The task was to find the biaxial strain in the (001) plane that brought the minimum direct gap of Na2TaNbO6 (P4/m) to 1.910 eV, within 0.010 eV. Calculations were done with AM05 in SIESTA. Before these calculations, the crystal structures were relaxed with PBE. The available runs covered 0, +1, +2 and +3 % and no other settings.

At 0 %, the first result was 2.082 eV. With the first run at one end of the range and its value too high, the remaining settings all lay on one side. We ran +2 % next and obtained 1.913 eV. That result lay close enough to the target of 1.910 eV, so no further runs were made.